### Finding the pressure that gives CoSi2 (Fm-3m) a chosen density

Using the unnamed code with r2SCAN, we search for the pressure at which CoSi2 (Fm-3m) reaches a density of 5.53 g/cm³, within 0.05 g/cm³. Calculations are available only at the following settings: -2, -1, 0, 1.8, 4.2, 9, 18, 30 and 45 GPa.

At 0 GPa, the first calculation gives 5.09 g/cm³. The value so far is too low. Since pressure raises the density, the next setting should lie on the side this indicates, so we try 4.2 GPa. It gives 5.20 g/cm³. From a straight line through the two most recent results, the target lies at about 16.8 GPa. So the next run is at 18 GPa, the nearest available setting. It gives 5.50 g/cm³. The search therefore ends after three runs, since the result is within the tolerance.